Calculations with SevenNet-l3i5, carried out in SevenNet for one candidate after another, are used to find which of 12 crystals that contain sodium has a formation energy of -0.9880 eV/atom within 0.1000 eV/atom.

The table that follows lists the volume per atom of each candidate, taken from earlier calculations.

| candidate | structure | volume per atom (Å³) |
|---|---|---|
| Ba3Na2SrLi2H12 | P-4m2 | 13.57 |
| RbNaGeF6 | P3m1 | 17.03 |
| Na2TaBr6 | Fm-3m | 31.73 |
| NaS | CsCl type | 19.66 |
| NaIO3 | P2_13 | 16.42 |
| NaCd2 | cubic Laves | 25.66 |
| Na3Bi | P6_3/mmc | 31.77 |
| NaS | zinc blende | 32.95 |
| BaNaZrTaO6 | F-43m | 14.08 |
| Na6CO | P-6m2 | 17.73 |
| NaLaHf2O6 | Fm-3m | 13.87 |
| Na3Ta2NbO9 | P-3m1 | 12.72 |

Among crystals that contain sodium, a larger volume per atom has mostly gone together with a higher formation energy in earlier results, and the search makes use of this. We begin with BaNaZrTaO6, which gives -2.9319 eV/atom. The result lies below the target. The next candidate therefore has a larger volume per atom, namely NaCd2 at 25.66 Å³, and gives -0.1475 eV/atom. The result lies above the target. The next candidate therefore has a smaller volume per atom, namely NaS (CsCl type) at 19.66 Å³, and gives -0.4677 eV/atom. Above the target as it is, this result calls for a crystal with a smaller volume per atom. The choice falls on NaIO3, with 16.42 Å³, which gives -0.9444 eV/atom. Here the target of -0.9880 eV/atom is met, and the crystal in question has been found after four runs.